We look for the biaxial strain in the (001) plane at which Y2Ti2O7 (C2/m) has an effective hole mass of 2.179 mₑ. A deviation of up to 0.010 mₑ is accepted. The calculations use PBE in CP2K 2026.2. Calculations are available only at -0.8, 0, +0.8 and +1.6 %.

The first setting tried is -0.8 %. The calculation gives 1.893 mₑ.

The first run was made at a setting at one end of the range, and its value was too low, so only settings on one side remain. The next run therefore uses 0 %, which gives 1.977 mₑ.

The last two runs define a straight line. That line meets the target at about +1.92 %. The next run is at the nearest available setting, +1.6 %, and gives 2.184 mₑ.

This is within the tolerance of the target. The search stops here.